The task: among 13 crystals of space group P3m1, find one with a Young's modulus of 141 GPa, within 3 GPa. Each candidate is calculated in turn with r2SCAN+rVV10 in VASP.

Below is the mean nearest-neighbour distance of each candidate, taken from earlier calculations.

\begin{tabular}{lr}
\hline
candidate & mean nearest-neighbour distance (Å) \\
\hline
MgCdHgSe3 & 2.610 \\
MgCdHgS3 & 2.493 \\
PtSnSe2S2 & 2.535 \\
PtTeSe & 2.608 \\
AlGa2SbP2 & 2.401 \\
Al3AsP2 & 2.378 \\
Cd4Se3S & 2.605 \\
HfSeS & 2.580 \\
WSnSe2S2 & 2.535 \\
GeSeS & 2.470 \\
MgCdHgTe3 & 2.808 \\
Al3P2N & 2.126 \\
Hf2Se3S & 2.623 \\
\hline
\end{tabular}

For crystals of space group P3m1, earlier results help. When the mean nearest-neighbour distance is larger, the Young's modulus is mostly lower. The choice follows this trend.

1. Candidate one is MgCdHgS3. Its calculated Young's modulus is 45 GPa.
2. That is too low. So a crystal with a smaller mean nearest-neighbour distance comes next: Al3AsP2, whose mean nearest-neighbour distance is 2.378 Å. It gives 125 GPa.
3. The value is below the target. Next is Al3P2N, with a smaller mean nearest-neighbour distance of 2.126 Å. It gives 142 GPa.

Close enough. This is the crystal with a result near 141 GPa, and no more candidates are needed.